At which pressure does the band gap of Li2MgSi2O6 (R-3) come to 6.620 eV, within 0.070 eV? I tried to answer this with PBE+D3 calculations in CP2K. I used crystal structures that had already been relaxed with PBE. The settings available to me were limited to 0, 3, 6, 9 and 12 GPa.

My first run, at 0 GPa, gives 3.557 eV.

Because I had started at an extreme setting and fallen short, there was only one direction left to go. I moved to 6 GPa and obtained 6.296 eV.

That step went the right way but not far enough, so I went further, to 9 GPa. It gives 6.480 eV.

A straight line through the last two runs reaches the target at about 11.3 GPa. The nearest setting available is 12 GPa, and it gives 6.662 eV.

That result lies within the tolerance, so four runs were all it took.